For BeO (P4_2/mnm), we looked for the strain along [110] under uniaxial stress at which the band gap was 7.280 eV, give or take 0.006 eV. We ran WC in GPAW 26.7.0 at one setting after another. All structures had been relaxed with HSE06 before we ran the calculations described here. We could only run calculations at -2, -1, 0, +1 and +2 %, so we limited the search to these settings.

The first run, at 0 %, gave 7.263 eV. Too low. One run did not tell us the direction, so we made a second one at −2 % and got 7.311 eV. We drew a straight line through the last two results. It crossed the target at about −0.7 %, so we ran the nearest available setting, −1 %, and got 7.292 eV. The search finished with no match. Between the neighbouring settings −1 % and 0 % the result passed through the target of 7.280 eV, but neither run came within the tolerance. The closer of the two was −1 %, which gave 7.292 eV. A straight line through both results reached the target at about −0.6 %.